## Searching crystals that contain zinc for a target maximum zone-centre phonon frequency without LO shift

The aim is to find, among 11 crystals that contain zinc, one whose maximum zone-centre phonon frequency without LO shift is 229 cm⁻¹ to within 10 cm⁻¹. Each candidate is calculated in turn with CHGNet 0.3.0, using the chgnet package. Earlier calculations give the volume per atom of each candidate, listed below.

| candidate | structure | volume per atom (Å³) |
|---|---|---|
| ZnO | wurtzite | 12.40 |
| LiZnAs | half-Heusler | 17.80 |
| ZnS | P6_3mc | 20.24 |
| Li2ZnCdP2 | P-4m2 | 17.45 |
| MgZn4CdO6 | P3m1 | 13.11 |
| LiZnN | half-Heusler | 9.96 |
| ZnHgSeS | R3m | 25.35 |
| TiZn | CsCl type | 15.62 |
| ZnIn | WC type | 22.24 |
| MgZn2O3 | P3m1 | 12.37 |
| ZnS | zinc blende | 20.21 |

Earlier results for crystals that contain zinc show that those with a larger volume per atom mostly have a lower maximum zone-centre phonon frequency without LO shift, which helps choose where to look next.

1. The first candidate is LiZnAs, and its maximum zone-centre phonon frequency without LO shift comes out as 263 cm⁻¹.
2. The value lies above the target, and ZnS (zinc blende), whose volume per atom of 20.21 Å³ is larger, is tried next. The result is 228 cm⁻¹.

This is the crystal we were looking for, so the search stops here.